For Al4InAs3P2 (R3m), find the strain along [0001] under uniaxial stress that gives a volume per atom of 22.402 Å³, to within 0.020 Å³. You compute each setting with GFN1-xTB in tblite. You can run the calculation only at -1, 0, +1 and +2 %.

At 0 %, the first calculation yields 22.355 Å³.

The current value is too low. From physics we know that stretching a crystal usually gives it more volume, so +1 % is the sensible next choice. It yields 22.463 Å³. No setting reaches the target of 22.402 Å³. The neighbouring settings 0 % and +1 % give results on either side of it, but neither lies within the tolerance. The closer one is 0 %, with 22.355 Å³. A straight line between the two results crosses the target at about +0.4 %.